Goal: among 12 films with (110) faces, one with an ionisation energy of 6.313 eV, within 0.100 eV. I run rSCAN in VASP on the candidates one after the other. Before these runs, the structures were relaxed with r2SCAN. I collected the band gap of the candidates from earlier calculations:

| candidate | crystal structure | film | band gap (eV) |
|---|---|---|---|
| Ba2S3(110) | I4_1md | 8.3 Å | 2.424 |
| Rb2NaCoF6(110) | Fm-3m | 6.1 Å | 0.974 |
| LaSO(110) | Cmce | 13.4 Å | 2.066 |
| ZnCu2GeSe2S2(110) | Pmn2_1 | 10.0 Å | 1.262 |
| GaSb(110) | zinc blende | 13.0 Å | 0.622 |
| MgSe(110) | zinc blende | 12.6 Å | 3.302 |
| Al4CO4(110) | Cmc2_1 | 9.6 Å | 0.282 |
| SiGeO4(110) | C222_1 | 14.9 Å | 4.896 |
| BeSe(110) | zinc blende | 9.2 Å | 2.714 |
| Mg2Ge(110) | antifluorite | 13.5 Å | 0.622 |
| Si(110) | Ia-3 | 4.7 Å, H-capped | 2.369 |
| SrCaPCl(110) | P4/mmm | 15.2 Å | 0.918 |

I go by a trend among films with (110) faces: a larger band gap usually comes with a higher ionisation energy.

1. Starting with ZnCu2GeSe2S2(110), I get an ionisation energy of 5.110 eV.
2. The result is below the target, so I picked Si(110), with a larger band gap of 2.369 eV. Result: 5.276 eV.
3. Too low. I moved to MgSe(110), whose band gap is larger (3.302 eV), and got 6.550 eV.
4. The linear estimate from the last two results is a band gap of about 3.128 eV. The closest remaining candidate is BeSe(110), at 2.714 eV, which gives 6.313 eV.

Good enough: this crystal meets the target, and it took four runs.